We search for the pressure that brings the maximum zone-centre phonon frequency without LO shift of MgGeO3 (R-3) to 724 cm⁻¹. The tolerance is 3 cm⁻¹. All runs use PBEsol in VASP. Runs are possible only at 0, 4, 8 and 12 GPa.

We start at 0 GPa. The result is 686 cm⁻¹. The first run at an extreme setting gave a value that was too low. This leaves settings on one side only. We therefore try 8 GPa. The result is 725 cm⁻¹. This falls within the tolerance of the target value, 724 cm⁻¹. The search ends after two runs.